**YB2 (P6/mmm): adjusting the biaxial strain in the (0001) plane to obtain a set mean nearest-neighbour distance**

I wanted to know at which biaxial strain in the (0001) plane the mean nearest-neighbour distance of YB2 (P6/mmm) would come to 2.196 Å, within 0.003 Å. This was worked out with PBE calculations in VASP 6.6.1. We were able to run the calculations at -2, -1, 0, +1 and +2 % and at no other settings.

A first run was made at -1 %. It gave 2.156 Å. At this point the value was too low. From physics, stretching a crystal usually moves its atoms apart. Following this, 0 % was run next and gave 2.171 Å. A linear estimate based on the last two runs gave about +1.7 %. The run at the nearest available setting, +2 %, gave 2.202 Å. The target lay between the results at 0 % and +2 %, so the next run was at +1 %, between the two. It gave 2.187 Å. The results for +1 % and +2 %, two neighbouring settings, bracketed 2.196 Å, but neither was close enough. The search therefore ended without a match. +2 % was the closest, giving 2.202 Å, and a straight line between the two points crossed the target near +1.6 %.